The question here is which biaxial strain in the (001) plane gives ScAlGaInO6 (Cm) a band gap of 2.873 eV, within 0.020 eV. We calculate the band gap with PBE, using VASP. Our runs are limited to the settings -1.5, -0.75, 0, +0.75 and +1.5 %.

At 0 %, our first run yields 2.754 eV. Because the result is too low and one run gives no direction, we add a run at +0.75 %, which yields 2.655 eV.

We fit a straight line to the last two runs and find the target at roughly -0.90 %. Running at -0.75 %, the nearest available setting, gives 2.830 eV. We keep the direction of the last step and go further, to -1.5 %, where we get 2.872 eV. This meets the target of 2.873 eV within the tolerance, and the search finishes after four runs.